I am looking for the share of Se replaced by S at which the density of Se (P3_221) comes to 3.406 g/cm³ (within 0.200 g/cm³), using PBE+D3(BJ) in VASP. Runs are possible only at 0, 33.3, 66.7 and 100 %, so the answer has to come from these settings.

I started at 33.3 %, which gives 4.402 g/cm³. That is too high, but from one run I cannot yet say which way the setting should change. A second run at 0 % gives 5.368 g/cm³.

From a straight line through the two most recent points, the target should be near 68 %. Running at 66.7 %, the closest available setting, gives 3.341 g/cm³. With 3.341 g/cm³ at 66.7 %, the target of 3.406 g/cm³ is met. In all I made three runs.